### Searching crystals that contain boron for a target formation energy

The aim is to find, among 8 crystals that contain boron, one with a formation energy of -0.05 eV/atom to within 0.01 eV/atom. I compute the formation energy for one candidate at a time using vdW-DF-C09 in SIESTA.

For guidance, the table below gives the known mean atomic mass of each candidate.

| candidate | mean atomic mass (u) |
|---|---|
| BSbAsP (R3m) | 59.62 |
| AlB3As2P2 (Cm) | 33.90 |
| InBSbN (Pmm2) | 65.35 |
| AlBSbN (Pmm2) | 43.39 |
| Nb2MoB6 (R-3m) | 38.51 |
| BN (NiAs type) | 12.41 |
| AlB5Sb6 (Pm) | 67.63 |
| GaBSbN (Pmm2) | 54.08 |

For crystals that contain boron, earlier results indicate that the formation energy is mostly higher where the mean atomic mass is higher. This guides my choice.

A first calculation for AlB5Sb6 yields 0.40 eV/atom.

Too high. A crystal with a lower mean atomic mass comes next, namely Nb2MoB6 at 38.51 u, which gives -0.66 eV/atom.

Drawing a straight line through the two most recent results, I place the target at a mean atomic mass of about 55.27 u. Among those left, GaBSbN (54.08 u) lies nearest and gives 0.09 eV/atom.

The value lies above the target, so I select AlBSbN, with a lower mean atomic mass of 43.39 u. I find -0.05 eV/atom.

The value agrees with -0.05 eV/atom within the tolerance, so this crystal is the answer to the search.